We want to find the biaxial strain in its plane at which Pb2SeS (single layer) has a minimum direct gap of 2.51 eV, to within 0.01 eV, using GLLB-SC calculations in GPAW 26.7.0. All structures were first relaxed with PBEsol and then used as they were. Calculations are available only at the following settings: -1.5, -0.75, 0, +0.75 and +1.5 %.

At 0 %, the first run gives 2.35 eV.

The value is below the target, but a single run does not show the direction, so we try −1.5 % next and obtain 2.24 eV.

Drawing a straight line through the two most recent results, the target lies at roughly +2.18 %. At the nearest setting, +1.5 %, the result is 2.50 eV.

This is close enough to 2.51 eV to end the search, which took three runs in total.